Using PET-MAD-S 1.6 in UPET, the density of 13 crystals of three elements is calculated one candidate at a time until one lies within 0.200 g/cm³ of 6.694 g/cm³.

The following table lists the mean atomic mass of each candidate, which is already available.

```
candidate                  mean atomic mass (u)
HfNbC2 (P-6m2)                             73.9
ScAlN2 (C2/m)                              25.0
CdHg3S4 (P3m1)                            105.3
YAuS2 (P3m1)                               87.5
NaMoN3 (cubic perovskite)                  32.2
Ni3Sn2Te2 (R-3m)                           95.5
Y5GaN6 (P3m1)                              49.9
ZrGeO4 (Cmmm)                              38.0
Sn3Se2S (Immm)                             91.0
Ga5GePb2 (P3m1)                           104.5
GaAgO2 (P6_3/mmc)                          52.4
Zr3HfSi8 (Imm2)                            56.4
Ge2Pb9C (P3m1)                            168.5
```

For crystals of three elements, earlier results indicate that the density is mostly higher where the mean atomic mass is higher. The choice of candidates follows this.

Starting with Sn3Se2S, the result is 5.697 g/cm³. Being below the target, this calls for a higher mean atomic mass. CdHg3S4, at 105.3 u, gives 6.739 g/cm³. With a result inside the tolerance, this is the crystal sought, found after two runs.